## A search among crystals of space group P3m1 that contain antimony for a given Debye temperature

Which of 12 crystals of space group P3m1 that contain antimony has a Debye temperature of 264.33 K, within 8.00 K? The Debye temperature is calculated for one candidate at a time, with PET-MAD-S 1.6 in UPET 0.3.1.

We start from known values of the mean nearest-neighbour distance. Earlier calculations give them for all candidates, as listed below.

```
candidate	mean nearest-neighbour distance (Å)
Ga3In2AuSb6	2.684
K2Sn2SbP	2.985
AlGa2Sb3	2.661
B3SbAsP	2.042
Al4SbAs2P	2.461
GaIn2Sb3	2.743
Al2InBSb4	2.557
Al6SbAs3N2	2.190
InAuSb2	2.707
K2Pb2SbP	3.040
K2Ge2SbP	2.844
GaIn5Sb6	2.786
```

For crystals of space group P3m1 that contain antimony, earlier results link the mean nearest-neighbour distance and the Debye temperature. A larger mean nearest-neighbour distance mostly means a lower Debye temperature. The choice of candidates follows this rule.

For Ga3In2AuSb6, the first candidate, the calculated Debye temperature is 186.38 K. Since the value is too low, we move to a smaller mean nearest-neighbour distance. The candidate is Al2InBSb4 (2.557 Å), which gives 263.09 K. This is the crystal we were looking for. No more candidates are needed.